Looking for the pressure that puts the mean nearest-neighbour distance of AlWMo (Imm2) at 2.657 Å to within 0.003 Å, using PBE calculations in CP2K. The available settings are limited to 0, 4, 8 and 16 GPa, and the answer must be sought among these.

We started at 0 GPa and got 2.672 Å.

4 GPa is the next setting to try, since the current value is too high and pressure usually brings the atoms closer together. It comes out at 2.657 Å. This falls within the tolerance of the target, and the search ends after two runs.